We look for the biaxial strain in the (001) plane that gives SiGe2SnO8 (P2/m) a density of 6.051 g/cm³, within 0.005 g/cm³. Each run is a PBEsol calculation in VASP. Runs were possible at a fixed set of settings only. These were -1, -0.5, 0, +0.5 and +1 %.

We start at 0 %. The result is 6.000 g/cm³. The current value is too low. Here the physics helps, since stretching a crystal usually lowers its density. The next setting is therefore -1 %. It gives 6.054 g/cm³. That meets the target of 6.051 g/cm³, so the search is over.